Target: a lattice parameter c of 5.457 Å for Ge3C5 (Cm), within 0.003 Å. The setting varied is pressure, and each run uses GFN1-xTB in tblite. The available settings are limited to 0, 1.5, 3 and 6 GPa.

A first run at 0 GPa yields 5.478 Å. Current value: too high. As pressure usually shortens the lattice parameters, the search turns to 3 GPa, which returns 5.441 Å. A linear estimate from the last two runs puts the target near 1.7 GPa. The closest setting available, 1.5 GPa, gives 5.458 Å. That meets the target of 5.457 Å within the tolerance, and the search stops after three runs.

The complete set of runs, listed in the order performed, is as follows.

| pressure (GPa) | c (Å) |
|---|---|
| 0 | 5.478 |
| 3 | 5.441 |
| 1.5 | 5.458 |